For CdHgTeS (P3m1), we look for the strain along [0001] under uniaxial stress giving a density of 6.61 g/cm³, accepting results within 0.01 g/cm³. The calculations use PBEsol in GPAW. No intermediate settings are available, as runs are limited to -1.2, 0, +1.2 and +2.4 %.

At -1.2 %, the initial run yields 6.70 g/cm³. At this point the result is too high. It is known that stretching a crystal usually lowers its density, so the search moves to 0 %, obtaining 6.67 g/cm³. The last two runs, joined by a straight line, point to about +2.4 %. Running at the nearest available setting, +2.4 %, gives 6.61 g/cm³. As this falls within the tolerance, the search is complete after three runs.